## Tuning the minimum direct gap of Ta2O5 (C2/c) by biaxial strain in the (001) plane

The aim is to find the biaxial strain in the (001) plane that gives Ta2O5 (C2/c) a minimum direct gap of 3.30 eV, to within 0.01 eV. Runs with TM in VASP settle the question. The structures used here come from an earlier relaxation with HSE06. Runs are available only at the following settings: 0, +0.5, +1 and +1.5 %.

The search starts at 0 %, which gives 3.43 eV. Since the first value, taken at one end of the available settings, was too high, the remaining candidates all lie on a single side. Next comes +0.5 %, and it gives 3.38 eV.

A linear estimate from the last two runs points to about +1.30 %. The run is made at +1.5 %, the nearest available setting, and yields 3.30 eV. At +1.5 % the value is 3.30 eV, which meets the target of 3.30 eV. This took three runs in all.

Each run described above appears in the table below, in the order in which it was carried out.

\begin{tabular}{lr}
\hline
strain (\%) & minimum direct gap (eV) \\
\hline
0 & 3.43 \\
0.5 & 3.38 \\
1.5 & 3.30 \\
\hline
\end{tabular}